The mean nearest-neighbour distance of CoNi3Si4 (Pmc2_1) should come to 2.278 Å, within 0.001 Å. The biaxial strain in the (001) plane that achieves this is sought with PBEsol in SIESTA. Runs are possible only at 0, +0.8, +1.6 and +2.4 %.

Run one: 0 %, giving 2.269 Å. Because stretching a crystal usually moves its atoms apart, a value that is too low calls for a move toward +1.6 %. There the result is 2.275 Å. From the last two runs, a linear estimate gives roughly +2.40 %. +2.4 % is the nearest setting on offer, and it yields 2.278 Å. Here the search ends, since the result is within the tolerance.